# Control of lattice parameter b in Re3B (Cmcm) by pressure

The aim is to find the pressure that brings the lattice parameter b of Re3B (Cmcm) to 9.3574 Å with a tolerance of 0.0040 Å. Calculations are carried out at the PBE+rVV10L level in VASP. No settings other than 0, 4, 8 and 12 GPa were included in the calculations.

Starting at 0 GPa, we obtain 9.3873 Å.

The result to date is too high. It is established that pressure usually shortens the lattice parameters, so the search continues with 8 GPa, for which a value of 9.3285 Å is obtained.

A linear estimate based on the last two runs places the target near 4.1 GPa. The closest setting available is 4 GPa, which yields 9.3576 Å.

The result agrees with 9.3574 Å to within the tolerance, so the search ends here, after three runs in total.